## Finding the biaxial strain in its plane that gives GeSnSe2 (single layer) a chosen film height

This search asks which biaxial strain in its plane gives GeSnSe2 (single layer) a film height of 8.111 Å, with a tolerance of 0.008 Å. The answer comes from a series of calculations with LDA in CP2K. Only 0, +1.5, +3 and +4.5 % are available as settings for the runs, and any answer must be chosen from among them.

Our first calculation, at 0 %, yields 8.208 Å. Since the first run sat at the edge of the available settings and its value was too high, all remaining candidates lie on one side. Of these, +3 % comes next, and it gives 8.107 Å.

That result is close enough to the target, 8.111 Å, and the search ends after two runs. For a more precise answer, interpolation between the runs puts exactly 8.111 Å at about +2.88 %.